For Co7Cu2Ag3 (P3m1), I determine with SevenNet-0 calculations in SevenNet the pressure at which the lattice parameter c comes to 25.29 Å within 0.04 Å. For this question I was limited to 0, 2.5, 5 and 10 GPa.

I start at 5 GPa and obtain 25.10 Å. At this point my result was too low. It is known that pressure usually shortens the lattice parameters, so the next setting I chose was 0 GPa, and it yielded 25.54 Å. Drawing a straight line through the two most recent results, I place the target at about 2.8 GPa. The calculation at 2.5 GPa, the closest setting available, yields 25.30 Å. I reach the target at 2.5 GPa with 25.30 Å, after three runs in total.